# Tuning the band gap of Pb4Te2SeS (P2/m) through the shear strain between [100] and [010]

This search seeks the shear strain between [100] and [010] for which the band gap of Pb4Te2SeS (P2/m) equals 0.457 eV within 0.010 eV. All runs are PBE calculations in the unnamed code. Only the settings 0, +1.8, +3.6 and +5.4 % are available for calculation.

The first run, at 0 %, gives 0.614 eV. At the starting setting, which lies at one end of the range, the value came out too high. All remaining candidates lie on one side of this setting. Of these, +3.6 % was run next. Its result is 0.458 eV. This is within the tolerance. The search is complete.